## Which share of In replaced by Zn puts the lattice parameter a of In2SbAs (P-4m2) where I want it

Target for In2SbAs (P-4m2): a lattice parameter a of 4.4452 Å, within 0.0060 Å. I change the share of In replaced by Zn and calculate each setting with PBEsol in VASP. My runs have to be done at one of 0, 6.25, 12.5 and 25 %.

First setting tried: 12.5 %. Result: 4.4017 Å. The value is below the target. To find out which way to move, I ran 0 %, which gives 4.4624 Å. Drawing a straight line through the last two points puts the target near 3.5 %. At 6.25 %, the nearest available, the result is 4.4314 Å. The search ends here. 4.4452 Å lies between what 0 % and 6.25 % give, and there is nothing available between them. Both results are outside tolerance. Closest: 6.25 %, 4.4314 Å. Linear estimate for the target: about 3.5 %.

I list every run so far below, in the order in which it was made.

| share replaced (%) | a (Å) |
|---|---|
| 12.5 | 4.4017 |
| 0 | 4.4624 |
| 6.25 | 4.4314 |